**Finding the biaxial strain in the (0001) plane at which LiTi2BiO6 (R3) attains a chosen density**

The aim here is to find at which biaxial strain in the (0001) plane the density of LiTi2BiO6 (R3) comes to 6.01 g/cm³, within 0.02 g/cm³. I answer this with r2SCAN calculations in the unnamed code. Calculations can be carried out only at the following settings: -2, -1, 0, +1 and +2 %.

My first run used 0 % and gave a value of 5.91 g/cm³. The value obtained so far was too low. Since stretching a crystal usually lowers its density, I chose -2 % as the next setting, which gave 6.09 g/cm³. The last two runs, joined by a straight line, point to about -1.1 %. At -1 %, the closest available setting, I obtained 6.00 g/cm³. The result agrees with the target within the tolerance, and the search was complete after three runs.